The target is a band gap of 4.097 eV, within 0.200 eV, and the candidates are 8 crystals that contain titanium. Calculations with LDA in CP2K 2026.2 are run for one of them at a time. For each candidate the mean nearest-neighbour distance is known from earlier calculations, and the values are as follows.

```
candidate    structure  mean nearest-neighbour distance (Å)
La3Ti2N3O4       I-4m2                               2.1227
Ti2Si3Sn2C3        R3m                               2.0686
TiMn2         P6_3/mmc                               2.4160
TiSnC2            R-3m                               2.2125
TiCu2HgTe4       I-42m                               2.5837
TiO2          P6_3/mmc                               1.7910
TiSeS             P3m1                               2.4234
TiGeO4          P6_3mc                               1.7224
```

For crystals that contain titanium, earlier results suggest that where the mean nearest-neighbour distance is larger, the band gap is mostly smaller. That points us toward the next candidate. For TiSeS, the first candidate, the band gap is 0.000 eV. The result falls short of the target. Next comes TiGeO4, with a smaller mean nearest-neighbour distance of 1.7224 Å, and it gives 4.310 eV. If we draw a straight line through the last two results, the target falls at a mean nearest-neighbour distance of roughly 1.7570 Å. The closest candidate left is TiO2, at 1.7910 Å, which yields 3.280 eV. Let us take stock. The results so far, read together with the guiding rule, place the wanted mean nearest-neighbour distance between 1.7224 Å and 1.7910 Å, with 4.097 eV as the aim. No candidate we have not yet tried falls inside that window, so the search stops here. The nearest we came was 4.310 eV, for TiGeO4.